### A survey of crystals that contain antimony for a chosen minimum optical phonon frequency

The question here is which of 11 crystals that contain antimony has a minimum optical phonon frequency of 35.7 cm⁻¹, within 2.0 cm⁻¹, with the minimum optical phonon frequency calculated for one candidate at a time at the GFN1-xTB level in tblite. As a starting point, the volume per atom of every candidate is available from earlier calculations, and these values are given in the following table.

\begin{tabular}{lrr}
\hline
candidate & structure & volume per atom (Å³) \\
\hline
Al2Ga2SbP3 & Pm & 22.9 \\
AlGa3SbP3 & P3m1 & 23.4 \\
Al5GaSbP5 & Cm & 22.1 \\
Ga3SbN4 & Cm & 13.2 \\
B5SbAsP3 & R3m & 13.1 \\
B5SbAs2P2 & R3m & 13.3 \\
Ga6SbAs2P3 & P3m1 & 24.0 \\
Ga3SbAs2P2 & Cm & 22.0 \\
AlGa6Sb2As5 & Cm & 25.0 \\
Ga4SbAs2P & Pm & 24.8 \\
Al4SbAsP2 & P-42m & 22.2 \\
\hline
\end{tabular}

Earlier results for crystals that contain antimony show that those with a larger volume per atom mostly have a lower minimum optical phonon frequency, and this trend guided the choice of candidates.

Calculated first, B5SbAs2P2 has a minimum optical phonon frequency of 73.0 cm⁻¹.

The value lies above the target, which points to a candidate whose volume per atom is larger. For AlGa3SbP3, with 23.4 Å³, the result is 30.7 cm⁻¹.

A straight line through the last two results puts the target at a volume per atom of about 22.2 Å³. Of the remaining candidates, Al4SbAsP2 comes nearest with 22.2 Å³, and it gives 51.3 cm⁻¹.

Joining the last two results by a straight line suggests a volume per atom near 23.1 Å³. The nearest remaining candidate is Al2Ga2SbP3, with 22.9 Å³, for which the result is 48.2 cm⁻¹.

Taken together, the results obtained so far and the rule that guided the search place the desired crystal at a volume per atom between 22.9 Å³ and 23.4 Å³, yet none of the untried candidates falls within that window. The closest value came from AlGa3SbP3, at 30.7 cm⁻¹.